The search covers 9 films with (11-20) faces, looking for one with an ionisation energy of 5.128 eV, within 0.090 eV. Each candidate is calculated separately with LDA in SIESTA 5.4.2. The atomic positions and cell shapes were taken from HSE06 relaxations done beforehand. Each candidate's band gap has been calculated before. The values are as follows.

```
candidate,crystal structure,film,band gap (eV)
ZnInAsSe(11-20),R3m,8.3 Å,1.33
MgSnPbSe3(11-20),P3m1,6.2 Å,0.46
ZnHgS2(11-20),R3m,4.0 Å,2.20
CuScO2(11-20),R-3m,6.4 Å,2.56
Zn2Cd2SeS3(11-20),R3m,10.0 Å,1.77
Mg3N2(11-20),R-3c,10.8 Å,0.66
BaMg2As2(11-20),P-3m1,6.7 Å,0.59
RbGaSbH(11-20),P3m1,8.7 Å,1.41
ZnInAsTe(11-20),R3m,10.7 Å,0.79
```

Within films with (11-20) faces, earlier results link a larger band gap to a higher ionisation energy in most cases. That link steers the choice.

We begin with Zn2Cd2SeS3(11-20). Its ionisation energy comes out as 5.936 eV.

The result lies above the target. We move to a crystal with a smaller band gap, ZnInAsSe(11-20) (1.33 eV), and get 5.447 eV.

A straight-line estimate from the last two runs calls for a band gap of around 1.04 eV. Next comes ZnInAsTe(11-20), the nearest remaining candidate at 0.79 eV, which gives 5.163 eV.

This crystal meets the target, and the search stops here.